We search 11 crystals of four elements for an effective electron mass of 0.16 mₑ, within 0.01 mₑ. Candidates are calculated one by one with revPBE in SIESTA. Each candidate's minimum direct gap, taken from earlier calculations:

```
candidate   structure  minimum direct gap (eV)
HfCdSi2O7          C2                    3.697
ScAlAg2O4       P-3m1                    1.994
ScAlGa2N4       P-42m                    2.725
YScAlN3          I4mm                    0.631
Al2Ga2SnO8       C2/m                    2.286
YScGaN3          I4mm                    0.548
Ca2ZrSnO6      P4/mmm                    2.488
Mg2ZnCdSe4         Pm                    1.703
CdSi2GeO7          C2                    2.620
CaCdSeS          Pmm2                    1.874
HfTiPb2O6      P4/mmm                    1.717
```

Among crystals of four elements, those with a larger minimum direct gap mostly have a larger effective electron mass, according to earlier results. The search follows this.

HfTiPb2O6 is tried first. Its effective electron mass is 0.79 mₑ.

Since the value is too high, the next candidate has a smaller minimum direct gap. That is YScGaN3, with 0.548 eV. Its result is 0.16 mₑ.

That matches the target of 0.16 mₑ. The search ends here.